## How I found the biaxial strain in the (001) plane for a chosen strain normal to the plane in SiGeO4 (I4_1md)

The question is at which biaxial strain in the (001) plane the strain normal to the plane of SiGeO4 (I4_1md) reaches −0.595 %, within 0.070 %. I answered it with CHGNet 0.3.0 calculations in the chgnet package. The only settings I can do runs at are -1, -0.5, +0.5 and +1 %.

I started at −0.5 % and got 0.355 %.

So far the value is too high. We know that a crystal that is stretched in a plane usually gets thinner across it, so the next setting I tried was +0.5 %. It gave −0.305 %.

Linearly, the last two runs point to about +0.94 %. I used +1 %, the nearest available setting, which comes out at −0.615 %.

This is close enough to −0.595 %, so no further runs were needed.